The aim was a mean nearest-neighbour distance of 2.9535 Å for Ge3SnTe4 (Pmmm), to within 0.0020 Å, by adjusting the pressure. The calculations used PBEsol in VASP. No settings other than 0, 0.5, 1 and 2 GPa can be used for the runs.

At 0 GPa, the calculation gives 2.9692 Å. Because pressure usually brings the atoms closer together, and the current value is too high, the appropriate next step is 0.5 GPa. The run there gives 2.9609 Å. Drawing a straight line through the two most recent points puts the target near 0.95 GPa, so the next run is at 1 GPa, the closest setting available, and it yields 2.9527 Å. That is close enough to the target of 2.9535 Å, and the search concludes after three runs.